Target: volume per atom of TaW4 (C2/m) equal to 16.323 Å³ within 0.040 Å³, varying biaxial strain in the (001) plane. Method PET-OMat-S, code UPET 0.3.1. The setting can only take the values -2.4, -1.2, 0, +1.2 and +2.4 %.

First run, at 0 %: 16.504 Å³. The value so far is too high. Since stretching a crystal usually gives it more volume, the next setting to try is -1.2 %, which gives 16.318 Å³. That is within the tolerance of the target, so the search stops here after two runs.